# Na3AlP2 (Ibam): choice of share of P replaced by Te for a target lattice parameter c

At what share of P replaced by Te does the lattice parameter c of Na3AlP2 (Ibam) reach 6.0393 Å, within 0.0100 Å? Calculations with r2SCAN in VASP 6.6.1 answer this. No setting other than 0, 6.25, 12.5 and 25 % is open for a run.

The first run, at 0 %, gives 5.9876 Å. The first run sat at the edge of the available settings. It came out too low. Settings on only one side are left to try. The run with 6.25 % gives 6.0378 Å. The result meets the target within the tolerance. No further runs are needed.